This section determines the biaxial strain in the (010) plane that brings the minimum direct gap of Ge2SeS (Pmn2_1) to 1.69 eV within 0.02 eV. The calculations use G0W0@PBE in VASP. All structures enter these calculations after a prior relaxation with r2SCAN+rVV10. The calculations cover only the settings -0.8, 0, +0.8 and +1.6 %.

The first run, at 0 %, gives 1.44 eV. The value falls short of the target, and one point alone gives no direction. We therefore run at -0.8 % and find 1.30 eV. A straight line through the last two runs reaches the target at about +1.43 %. The nearest available setting is +1.6 %, and it gives 1.70 eV. With this value inside the tolerance, the search stops. It takes three runs in all.

For reference, the next table gathers all of these runs in the sequence in which they were performed.

```
strain (%)  minimum direct gap (eV)
0                              1.44
-0.8                           1.30
1.6                            1.70
```